The question here is at which pressure the minimum direct gap of AlBN2 (Pmm2) reaches 3.028 eV, to within 0.007 eV. We answer it with r2SCAN+D3(BJ) calculations in VASP 6.6.1. Keep in mind that the search is limited to the settings 0, 1.5, 3 and 4.5 GPa, because runs can only be carried out at these.

To start, we try 0 GPa, which gives 2.924 eV. We started at the edge of the range of settings. That result was too low, which left only the settings on one side as candidates. Of these, 1.5 GPa came next, with a result of 2.979 eV. A linear estimate from the last two runs puts the target at roughly 2.8 GPa. The nearest setting available is 3 GPa, and the run there yields 3.025 eV. That is close enough to the target of 3.028 eV, and no further runs were needed. In total the search took three runs.

The table below lists every run described above, in the order in which it was made.

| pressure (GPa) | minimum direct gap (eV) |
|---|---|
| 0 | 2.924 |
| 1.5 | 2.979 |
| 3 | 3.025 |